For Si3Sn2Pb3 (Pm), the aim is a volume per atom of 31.33 Å³, within 0.04 Å³. The biaxial strain in the (001) plane is varied, and each setting is calculated with PBE in the unnamed code. Runs can be carried out at -2.4, -1.6, -0.8 and 0 %, and at no other setting.

At 0 %, the first calculation gives 31.83 Å³.

The value so far is too high. It is known that stretching a crystal usually gives it more volume. The next run therefore uses −0.8 %, which gives 31.58 Å³.

Fitting a straight line through the last two runs suggests about −1.60 %. At −1.6 %, the nearest available setting, the value is 31.32 Å³.

The target of 31.33 Å³ is thus met within the tolerance. The search ends after three runs.